Which of 15 films with (10-10) faces has an ionisation energy of 6.61 eV, to within 0.10 eV? To answer this, the ionisation energy is calculated candidate by candidate with HSE06, using VASP. Before these calculations, the crystal structures had been relaxed with PBEsol. Earlier calculations provide the band gap for every candidate, and these values are collected in the table below.

```
candidate,crystal structure,film,band gap (eV)
Na2LiBi(10-10),–,"9 Å, Li at the surface",0.3
InN(10-10),wurtzite,9.2 Å,1.0
ZnO(10-10),wurtzite,11.2 Å,2.5
ZnTe(10-10),–,"11 Å, Te at the surface",2.6
Al4As3N(10-10),–,"14 Å, N at the surface",1.6
Ge3Sn(10-10),P-3m1,"10.8 Å, H-capped",1.0
BP(10-10),wurtzite,8.3 Å,1.4
ScAlN2(10-10),R-3m,5.3 Å,1.2
ZnHgSe2(10-10),P6_3mc,10.8 Å,1.3
MgZnSe2(10-10),P6_3mc,10.6 Å,2.5
HgS(10-10),P6_3mc,10.8 Å,0.8
Na3Bi(10-10),P6_3/mmc,4.7 Å,0.6
ZnS(10-10),–,"10 Å, S at the surface",3.5
LiBr(10-10),wurtzite,14.3 Å,6.1
Zn3TeSe2(10-10),–,"10 Å, Te at the surface",2.1
```

In earlier results for films with (10-10) faces, those with a larger band gap have mostly shown a higher ionisation energy too, and the selection of candidates relies on this.

For InN(10-10), with which the search opens, the result is 5.68 eV.

The result is below the target, so we continue with Zn3TeSe2(10-10), a candidate with a larger band gap (2.1 eV), and obtain 5.32 eV.

With Zn3TeSe2(10-10) the value moved in the wrong direction, so the band gap alone does not decide the result. Nevertheless, the search is continued. Since the result lies below the target, we turn to a crystal with a larger band gap, namely ZnS(10-10) at 3.5 eV. It gives 6.64 eV.

Since the value falls inside the tolerance, the search ends here with this crystal as the one sought.